**The band gap of crystals of space group Imma that contain oxygen: locating a match**

Among 15 crystals of space group Imma that contain oxygen, which one has a band gap of 2.4 eV (within 0.2 eV)? We compute candidates singly with r2SCAN in VASP 6.6.1.

Earlier calculations give the formation energy of each candidate, as the following table lists.

```
candidate  formation energy (eV/atom)
SrRuO3                          -2.09
BaHfSn2O7                       -2.57
ScZnAlO4                        -3.03
LaAlO3                          -3.69
LiWSbO6                         -1.99
Sr3SiO                          -1.50
LiBiTeO6                        -1.14
WMoO6                           -2.19
La2HfTiO7                       -3.80
LiWBiO6                         -1.67
Ca3SiO                          -1.64
YAlO3                           -3.68
LiPTeO6                         -1.63
ScAlO3                          -3.54
MgZnO2                          -2.30
```

To choose candidates, we use a trend from earlier results: among crystals of space group Imma that contain oxygen, a higher formation energy mostly comes with a smaller band gap. A first calculation for LiWSbO6 yields 3.4 eV. The value lies above the target, so the next candidate has a higher formation energy: LiPTeO6 at -1.63 eV/atom, giving 2.6 eV. That matches the target 2.4 eV within the tolerance, and the search stops at this crystal after two runs.